Goal: a formation energy of -0.121 eV/atom, within 0.020 eV/atom, among 15 crystals that contain gallium. Method: PET-OMAD-S in UPET 0.3.1, applied to one candidate after another.

The volume per atom of every candidate is known from earlier calculations. Here they are.

```
candidate     structure  volume per atom (Å³)
AlGa2Sb3         P6_3mc                  28.7
Al2GaIn2As4P         Cm                  24.2
MgGa2SiAs4         Ama2                  23.2
Al2GaIn3P6         P3m1                  22.8
GaIn3AsN3            Cm                  17.1
Ga4SbAs2P           R3m                  23.4
Ga3Sb2As           P3m1                  26.6
Ga5In3Sb8            Pm                  30.8
AlGaIn5BP8           Pm                  22.1
AlGaInN3           C2/m                  10.1
GaSb           wurtzite                  28.5
GaIn2Sb3          I-4m2                  32.5
Y3Ga3In2N8           Cm                  12.2
BaGaGeH            P3m1                  20.6
YSc3Ga2N6          Pmm2                  11.2
```

We know something from earlier results. In crystals that contain gallium, the formation energy is mostly higher when the volume per atom is larger. The search uses this.

The search begins with Ga4SbAs2P, which gives -0.251 eV/atom.

The result is too low. Ga3Sb2As has a larger volume per atom, namely 26.6 Å³. It comes out at -0.163 eV/atom.

Drawing a straight line through the last two results gives about 28.1 Å³ for the volume per atom. Of those left, GaSb (28.5 Å³) is nearest: -0.121 eV/atom.

The target was -0.121 eV/atom. This crystal meets it, so the search stops here.